# Adjustment of biaxial strain in its plane to reach a target electron affinity in ZrHfSnSe6 (single layer)

Calculations with PBEsol in GPAW 26.7.0 are used to find the biaxial strain in its plane at which the electron affinity of ZrHfSnSe6 (single layer) comes to 5.342 eV, to within 0.007 eV. Calculations are available only at 0, +1.5, +3 and +4.5 %.

At +3 %, the starting point, the calculation gives 5.448 eV. This is above the target. As a single run does not show which direction to take, a second run is made at 0 %. It gives 5.341 eV. The result meets the target of 5.342 eV within the tolerance, so the search stops after two runs.